Strain along [0001] under uniaxial stress needed to reach a target volume per atom in La2O3 (P-3m1)

The task is to find the strain along [0001] under uniaxial stress at which La2O3 (P-3m1) has a volume per atom of 16.16 Å³, to within 0.02 Å³. The calculations use PET-OMat-S+D3(BJ) in UPET 0.3.1. The runs were limited to -2, -1, 0, +1 and +2 %, and any answer has to be chosen from among these settings.

At +2 %, the starting point, the result is 16.36 Å³.
The value so far is too high. Since stretching a crystal usually gives it more volume, the next setting to try is +1 %, which gives 16.28 Å³.
The value came closer to the target but did not reach it, so the next run is at 0 %, further along. The result is 16.20 Å³.
Going on in the same direction, the next calculation is at -1 %. It gives 16.11 Å³.
Here the target falls in a gap. The results for the neighbouring settings -1 % and 0 % lie on either side of 16.16 Å³, and neither is within the tolerance. The nearest is 0 %, which gives 16.20 Å³. A linear estimate between the two places the target at roughly -0.4 %.